### Finding the thickness of a film with (100) faces that gives CrP2 (C2/m) a chosen Sommerfeld coefficient

We want the thickness of a film with (100) faces at which CrP2 (C2/m) has a Sommerfeld coefficient of 1.07 mJ/(K²·mol of atoms), give or take 0.10 mJ/(K²·mol of atoms), and find it with PBEsol+DMFT in w2dynamics. Structures were not relaxed in these runs but taken from a prior relaxation with r2SCAN. The calculations assume a paramagnet at 600 K. Only the settings 3.5, 7.1, 10.6 and 14.1 Å are available for runs.

Starting at 7.1 Å, the result is 1.88 mJ/(K²·mol of atoms). This is above the target. With only one point, the direction is not yet clear, so we try 14.1 Å next, which gives 1.04 mJ/(K²·mol of atoms). The result lies within the tolerance, which ends the search after two runs.